The task is to identify which of 13 crystals that contain aluminium has a band gap within 0.1 eV of 3.4 eV, calculating the band gap with PBE+D3(BJ) in Quantum ESPRESSO for one candidate at a time. Before the property calculations, each structure was relaxed with PBE.

Already available is the mean atomic mass of every candidate, as shown below.

```json
[
  {"candidate": "Al2BiAsO6", "structure": "Pm", "mean atomic mass (u)": 43},
  {"candidate": "AlGaBi2", "structure": "P-4m2", "mean atomic mass (u)": 129},
  {"candidate": "Al5P4N", "structure": "Imm2", "mean atomic mass (u)": 27},
  {"candidate": "Al2SbP", "structure": "P-4m2", "mean atomic mass (u)": 52},
  {"candidate": "Al2InAsP2", "structure": "Cm", "mean atomic mass (u)": 51},
  {"candidate": "AlAs", "structure": "rock salt", "mean atomic mass (u)": 51},
  {"candidate": "Al4Sb3As3P4", "structure": "R3m", "mean atomic mass (u)": 59},
  {"candidate": "Al3BN4", "structure": "P-43m", "mean atomic mass (u)": 18},
  {"candidate": "AlInO3", "structure": "Imma", "mean atomic mass (u)": 38},
  {"candidate": "Al5Hg", "structure": "P2/m", "mean atomic mass (u)": 56},
  {"candidate": "Al2Ga3As3P2", "structure": "R3m", "mean atomic mass (u)": 55},
  {"candidate": "AlN", "structure": "zinc blende", "mean atomic mass (u)": 20},
  {"candidate": "Al2InP3", "structure": "Pmm2", "mean atomic mass (u)": 44}
]
```

For crystals that contain aluminium, earlier results indicate that the band gap is mostly smaller where the mean atomic mass is higher. The choice of candidates follows this trend.

Candidate 1, AlInO3, yields 1.7 eV.

Below target, so the search moves to Al3BN4, with a lower mean atomic mass (18 u), and obtains 3.4 eV.

The search therefore ends: this is the crystal sought.